Using PBEsol in VASP 6.6.1, we calculate the minimum direct gap of 9 crystals that contain gallium one at a time until we find one at 0.35 eV, within 0.03 eV.

Below are the values of volume per atom for all candidates, as obtained in earlier calculations.

```
candidate,structure,volume per atom (Å³)
GaInBP3,Imm2,18.4
Ga2BP3,Imm2,16.9
GaInAsP,I2_12_12_1,23.9
MgAlGa3CdSe8,R3m,22.9
Ga2InAsP2,Imm2,22.5
Ga6Sb2As3P,P1,24.0
Al2GaSb2As,I-4m2,26.8
GaIn5P6,P-4m2,24.5
YAl2GaO6,Cm,11.2
```

For crystals that contain gallium, previous results suggest that the volume per atom and the minimum direct gap tend to move in opposite directions: a larger volume per atom mostly means a smaller minimum direct gap. The search makes use of this.

We started with YAl2GaO6, which gives 3.27 eV. The target lies lower, so we went to a crystal with a larger volume per atom: Al2GaSb2As, at 26.8 Å³, which gives 0.36 eV. With this value inside the tolerance, the search is complete and this crystal is the answer.